Candidates: 11 crystals that contain palladium. Target mean nearest-neighbour distance 2.479 Å ± 0.020 Å. One calculation per candidate, PBE, VASP.

Mean atomic mass is available for every candidate:

| candidate | structure | mean atomic mass (u) |
|---|---|---|
| FeCoPd | P3m1 | 74 |
| Ni3PdPt4 | P4mm | 133 |
| EuPd2AsP | P4mm | 94 |
| CdPd | WC type | 109 |
| CoPd2Si6 | Immm | 49 |
| Al2NiPd | P2_1/m | 55 |
| Sr2Cd5Pd5 | P-6m2 | 106 |
| InPd5Sn | R3m | 109 |
| LiPdPt6 | P4/mmm | 160 |
| NaPdSi2 | Cmcm | 46 |
| KNaPd4O6 | R3m | 49 |

The choice of candidates relies on earlier results for crystals that contain palladium, in which a higher mean atomic mass has mostly come with a larger mean nearest-neighbour distance. First candidate: KNaPd4O6. Mean nearest-neighbour distance: 2.126 Å. To bring the result up, CdPd is calculated next, with a higher mean atomic mass of 109 u. It gives 2.841 Å. Estimate by straight line: mean atomic mass ≈ 79 u. Next FeCoPd (74 u): 2.498 Å. That meets the target of 2.479 Å, so this crystal is the one looked for. Stopped after three runs.